**Finding the pressure that gives InAs (wurtzite) a wanted lattice parameter c**

I ask at which pressure the lattice parameter c of InAs (wurtzite) reaches 7.0439 Å, within 0.0050 Å, and answer it with GFN1-xTB calculations in tblite. Only the settings 0, 1, 2 and 3 GPa are open to calculation.

The run at 0 GPa comes first and gives 7.0763 Å. So far the result is too high. It is known that pressure usually shortens the lattice parameters. This points me to 1 GPa, and that run gives 7.0411 Å. With this value inside the tolerance, the search is complete after two runs.